The task is to find the thickness of a film with (11-20) faces at which the electron affinity of Al2SbAs (R3m) reaches 5.223 eV, within 0.030 eV. Calculations with LDA in GPAW answer it. Only 6.2, 10.4, 14.6 and 18.7 Å can be used. Other settings are not available for runs.

The first run is at 18.7 Å. It gives 4.549 eV. Run one sat at the edge of the available settings. It came out too low. The remaining candidates all lie on one side. Next is 14.6 Å. Its value is 4.658 eV. The last step went the right way. It did not go far enough. The next run is at 6.2 Å. It gives 5.213 eV. The target is met. The search ends here, after three runs.